Searching films that contain phosphorus for a given electron affinity

Exercise: which of 9 films that contain phosphorus has an electron affinity of 3.654 eV, within 0.030 eV? The electron affinity is calculated with r2SCAN in VASP, one candidate at a time. All crystal structures had first been relaxed with PBEsol.

Below, band gap for each candidate, taken from earlier calculations.

| candidate | crystal structure | film | band gap (eV) |
|---|---|---|---|
| CdGeP2(110) | I-42d | 10.1 Å | 1.10 |
| Al6SbAsP4(100) | – | 8 Å, Sb at the surface | 1.48 |
| Ga4InP5(11-20) | R3m | 3.9 Å | 2.09 |
| HgP2(11-20) | P6_3/mmc | 4.9 Å | 1.17 |
| Al2GaAsP2(010) | Imm2 | 11.7 Å | 1.31 |
| Al2B2PN3(010) | Cm | 5.4 Å | 2.28 |
| Al4InAs2P3(100) | Imm2 | 8.0 Å | 1.44 |
| GaInSbP(11-20) | P3m1 | 8.4 Å | 1.16 |
| Al3In2AsP4(11-20) | R3m | 4.0 Å | 2.32 |

Earlier results for films that contain phosphorus show band gap and electron affinity mostly moving in opposite directions: a larger band gap, a smaller electron affinity. The next candidate is chosen accordingly. Calculating Al4InAs2P3(100) first yields an electron affinity of 4.201 eV. To bring the value down, we choose a larger band gap. Ga4InP5(11-20) has 2.09 eV and gives 3.674 eV. This is the one looked for. It agrees with 3.654 eV within the tolerance.